The aim here is to find the biaxial strain in the (10-10) plane at which InBO3 (R-3c) has a band gap of 3.700 eV, within 0.010 eV. The band gap was calculated with r2SCAN in VASP 6.6.1. The setting can take only the values -4.5, -3, -1.5 and 0 %, and no other values were available for the calculations.

Starting at 0 %, we obtain 3.572 eV.

Because the first run was made at an extreme setting and its value came out too low, the search can move in one direction only. With -3 %, the result is 3.783 eV.

The linear estimate based on the last two runs is about -1.8 %. At -1.5 %, the nearest setting available, the result is 3.695 eV.

The result falls within the tolerance, which completes the search after three runs.